The target was a mean nearest-neighbour distance of 3.097 Å, within 0.008 Å, for RbCl (rock salt), to be reached by choosing the pressure. The calculations were done with r2SCAN in VASP 6.6.1. Runs were possible only at 0, 1.5, 3, 4.5 and 6 GPa.

The starting point was 0 GPa, where the value came out as 3.306 Å. At this point the result was too high. It is known that pressure usually brings the atoms closer together, so the search moved to 1.5 GPa. This gave 3.226 Å. A straight line through the last two runs reached the target at about 3.9 GPa. The nearest available setting was 4.5 GPa, which gave 3.121 Å. The direction was right, but the target was not yet reached, so 6 GPa came next and gave 3.083 Å. The search closed with no setting inside the tolerance. The results for 4.5 GPa and 6 GPa, two neighbouring settings, lay on either side of 3.097 Å. Of these, 6 GPa was closer, giving 3.083 Å. A linear estimate put the target at roughly 5.4 GPa.

The following table records every run described above, in order of execution.

| pressure (GPa) | mean nearest-neighbour distance (Å) |
|---|---|
| 0 | 3.306 |
| 1.5 | 3.226 |
| 4.5 | 3.121 |
| 6 | 3.083 |